We now use VASP and PBE to find out at what biaxial strain in the (001) plane the in-plane stress of ZrHf4C5 (I4/mmm) comes to 3.999 GPa, allowing a tolerance of 0.800 GPa. Each calculation has to use one of the settings listed here: -1.5, -0.75, +0.75 and +1.5 %.

The first run, at −0.75 %, gives −4.400 GPa. At the moment the value is too low. It helps to recall that more stretching needs more tensile stress. Following this, we choose +1.5 %, and the result is 7.791 GPa.

The last two runs define a straight line, which crosses the target near +0.80 %. The closest setting on offer is +0.75 %. It gives 4.067 GPa. The result is close enough to the target value of 3.999 GPa, so no further runs are needed.

To sum up, the following table gathers the runs described so far, listed in the order in which they were done.

| strain (%) | in-plane stress (GPa) |
|---|---|
| −0.75 | −4.400 |
| 1.5 | 7.791 |
| 0.75 | 4.067 |